Matching a wanted maximum zone-centre phonon frequency without LO shift within crystals of space group Pm-3m

Among 9 crystals of space group Pm-3m, we are looking for a maximum zone-centre phonon frequency without LO shift of 551.31 cm⁻¹, within 10.00 cm⁻¹, calculating one candidate after another with PET-OMat-S in UPET 0.3.1. We already have the volume per atom for all candidates from earlier work, as follows.

```
candidate  volume per atom (Å³)
Ba3AsN                     33.0
Ca3BiN                     23.8
Sc3BBi                     20.6
Sc3GeSn                    25.3
Sc3InB                     20.6
Ca3BiAs                    33.8
HfCo3C                     11.2
Mn3GaN                     10.8
Ca3BiP                     31.9
```

We lean on earlier results for crystals of space group Pm-3m, in which a larger volume per atom mostly goes together with a lower maximum zone-centre phonon frequency without LO shift. Our first calculation, for Ba3AsN, gives 115.83 cm⁻¹. That is too low, so we moved to a crystal with a smaller volume per atom: Mn3GaN, at 10.8 Å³. It gives 586.43 cm⁻¹. Drawing a straight line through the two latest results, the target should sit at a volume per atom of roughly 12.5 Å³. Among those left, HfCo3C is nearest at 11.2 Å³. Its result is 555.86 cm⁻¹. This is the one we were looking for, found after three runs.